### Strain along [010] under uniaxial stress and the transverse strain of NbMo3 (Cmmm)

The strain along [010] under uniaxial stress is sought at which the transverse strain of NbMo3 (Cmmm) comes to 0.68 %, to within 0.06 %. Runs use PBEsol with GPAW 26.7.0. Calculations are available only at -2, -1, +1 and +2 %.

Starting at -1 %, the run gives 0.32 %.

The last result is too low. As a crystal that is stretched in one direction usually shrinks across it, the next candidate is -2 %, whose run gives 0.65 %.

With this run the target of 0.68 % is reached within the tolerance, after two runs in all.